This section looks for the pressure at which Si2Ge5C3 (Cm) has a mean nearest-neighbour distance of 1.9979 Å. A deviation of 0.0020 Å is allowed. The calculations use r2SCAN in VASP. Runs are possible only at the following settings: 0, 4, 8 and 12 GPa.

I started at 0 GPa. This gives 2.0318 Å. So far the result is too high. Since pressure usually brings the atoms closer together, the next setting should be 4 GPa. The run with 4 GPa gives 2.0131 Å. A straight line through the last two runs reaches the target at about 7.3 GPa. The nearest available setting is 8 GPa. It gives 1.9984 Å. The target of 1.9979 Å is met within the tolerance. The search took three runs.